## Search of crystals that contain silicon for a crystal of given band gap

I search 14 crystals that contain silicon for a band gap of 1.414 eV ± 0.200 eV, calculating one candidate after another with PBE in VASP. All calculations start from structures relaxed with r2SCAN.

The table shows the mean atomic mass, which is known for all candidates.

\begin{tabular}{lr}
\hline
candidate & mean atomic mass (u) \\
\hline
WMoSi4 (I4\_1/amd) & 65 \\
SiGeO4 (Fmmm) & 27 \\
Si3GeO8 (C2) & 24 \\
SiO2 (C222\_1) & 20 \\
Si7C (R3m) & 26 \\
Si4GeSn2C (Cm) & 54 \\
SiC (zinc blende) & 20 \\
Zn4SiSnO8 (I-4) & 38 \\
LaTaSiGeO8 (I-4m2) & 46 \\
ZrSiO4 (P2\_1/c) & 31 \\
Zn4SiGeSn2N8 (P1) & 44 \\
Pd2Pt2SiGe (Cm) & 117 \\
SnSiO4 (P2\_1/c) & 35 \\
SiGe (P6\_3mc) & 50 \\
\hline
\end{tabular}

Within crystals that contain silicon, earlier results link a higher mean atomic mass to a smaller band gap in most cases. I let this steer the search. First, SiGe: 0.332 eV. Too low. I pick Zn4SiSnO8, with a lower mean atomic mass of 38 u, and get 1.820 eV. The linear estimate from the last two runs is a mean atomic mass near 41 u. The closest remaining candidate is Zn4SiGeSn2N8, at 44 u. It gives 1.276 eV. It matches the target of 1.414 eV, and I stop after three runs.